## A target band gap among crystals that contain phosphorus

We screen 10 crystals that contain phosphorus for a band gap of 1.33 eV, with a tolerance of 0.05 eV. Each calculation uses revPBE in VASP and treats a single candidate. We used structures relaxed previously with PBEsol.

We list the candidates together with their known mean atomic masses.

```
candidate  structure  mean atomic mass (u)
Ga3As2P         Imm2                 65.00
Al2AsP            Pm                 39.96
BaZn2P2       I4/mmm                 66.01
Cr5P4I4         P3m1                 68.58
Ga2AsP            Pm                 61.34
Ga7As3P4          R3                 59.77
MgNi2P          Pnma                 43.17
Nb2AsP          Imm2                 72.93
Al2AsP           R3m                 39.96
In2AsP            Pm                 83.88
```

Previous results on crystals that contain phosphorus indicate that the band gap is mostly smaller where the mean atomic mass is higher. The search relies on this trend.

Our first candidate, BaZn2P2, yields 0.00 eV. This falls short of the target. The next candidate has a lower mean atomic mass. We choose Al2AsP (Pm), with 39.96 u, which yields 1.36 eV. The search is complete after two runs, as this crystal meets the target within the tolerance.